Goal: find the pressure at which NiCu2Ag3Sn2 (R3m) has a volume per atom of 14.38 Å³, give or take 0.07 Å³. Method: LDA in CP2K. Calculations were possible at 0, 4, 8, 12 and 16 GPa, and at no other settings.

Run 1 at 0 GPa comes out at 15.48 Å³. The value so far is too high. Since pressure lowers the volume per atom, the next run goes to 8 GPa, which gives 14.67 Å³.

The last two runs, joined by a straight line, hit the target at roughly 10.9 GPa. 12 GPa is the nearest setting I can use, and it gives 14.34 Å³. Close enough to the target of 14.38 Å³. Done after three runs.